Aim: to find the share of Al replaced by Ni at which the distance to the site's neighbours of LaAlO3 (R-3c) reaches 1.9018 Å, within 0.0020 Å. Method: r2SCAN calculations in the unnamed plane-wave code. No setting other than 0, 7.14, 12.5 and 25 % can be used in the runs.

Starting at 25 %, the calculation yields 1.9441 Å. The first run used an end setting of the range and its result was too high, so only settings on one side remain. The next is 12.5 %, which gives 1.9415 Å. The change was in the right sense but too small. A run further along, at 7.14 %, yields 1.9413 Å. The step went in the right direction but not far enough, so the next run is at 0 %, further on. It gives 1.9027 Å. The result agrees with the target of 1.9018 Å to within the tolerance, so the search is complete after four runs.